The task is to find a crystal with a volume per atom of 34.48 Å³, within 0.60 Å³, among 10 crystals that contain caesium. The volume per atom of each candidate is computed separately with r2SCAN+rVV10 in VASP.

The mean atomic mass is already known for each candidate:

```
candidate	structure	mean atomic mass (u)
CsKAgAuCl6	F-43m	69
Cs2PdI6	I4/mmm	126
CsCl	CsCl type	84
CsCaBr3	cubic perovskite	83
Cs2Al2Sb2O7	P-3m1	52
Cs2GeCl6	Fm-3m	61
CsKAgSbCl6	F-43m	61
CsGeCl3	R3m	62
Cs2Te	antifluorite	131
CsCdCl3	cubic perovskite	70
```

The choice is guided by a trend seen in earlier results for crystals that contain caesium: a higher mean atomic mass mostly comes with a larger volume per atom.

1. A first calculation, for CsKAgAuCl6, yields a volume per atom of 26.11 Å³.
2. The result falls short of the target. We therefore choose CsCl, whose mean atomic mass is higher (84 u), and obtain 34.16 Å³.

This crystal is the one sought, and the search ends.